# A wanted ionisation energy among films that contain tellurium

Goal: an ionisation energy of 5.41 eV, with a tolerance of 0.05 eV. Candidates: 9 films that contain tellurium. Method: r2SCAN in the unnamed code, one crystal per run. Known from earlier calculations, the band gap values of the candidates are as follows.

| candidate | crystal structure | film | band gap (eV) |
|---|---|---|---|
| MgZnTe2(110) | I-42d | 20.0 Å | 2.6 |
| MgTe(10-10) | NiAs type | 18.1 Å | 1.6 |
| GaBiTeO6(11-20) | P312 | 10.4 Å | 2.6 |
| Cd2Hg2Te3Se(11-20) | R3m | 9.3 Å | 1.2 |
| LaBiTeO2(100) | I4mm | 8.1 Å | 1.8 |
| TeO2(100) | P4_12_12 | 9.7 Å | 3.3 |
| Ag2SiTe3(010) | Cmc2_1 | 3.8 Å | 1.5 |
| Ge2SnTe2S(010) | Cm | 8.4 Å | 0.9 |
| Pb5Te2Se2S(11-20) | R3m | 4.4 Å | 1.8 |

In earlier results on films that contain tellurium, band gaps and ionisation energies mostly rise together: a larger band gap, a higher ionisation energy. That guides the choice.

The first candidate is TeO2(100). Its ionisation energy comes out as 6.01 eV.

Above target, so MgZnTe2(110) is chosen for its smaller band gap of 2.6 eV. It yields 5.75 eV.

The last two points suggest, on a straight line, a band gap of about 1.7 eV. With 1.6 eV, MgTe(10-10) is the closest remaining choice, giving 5.94 eV.

Against the tendency, MgTe(10-10) landed further from the target. Clearly band gap alone does not decide. To bring the value down, the next candidate has a smaller band gap: Cd2Hg2Te3Se(11-20) (1.2 eV). It returns 5.42 eV.

Done in four runs: this crystal is the one that was looked for.